# Search over share of Be replaced by Cd for a given mean nearest-neighbour distance of Be (hcp)

Task: set the share of Be replaced by Cd so that the mean nearest-neighbour distance of Be (hcp) is 2.9483 Å, within 0.0400 Å. Method: PBEsol. Program: Quantum ESPRESSO. The available settings are 0, 16.7, 66.7, 83.3 and 100 %. No other setting can be run.

First run at 83.3 %. Result: 2.8735 Å. This is too low. The direction is not yet known, so a second run is made at 66.7 %. It gives 2.5501 Å. The value moved away from the target. So the next run goes the other way, to 100 %. It gives 2.9658 Å. This lies within the tolerance. The search is complete after three runs.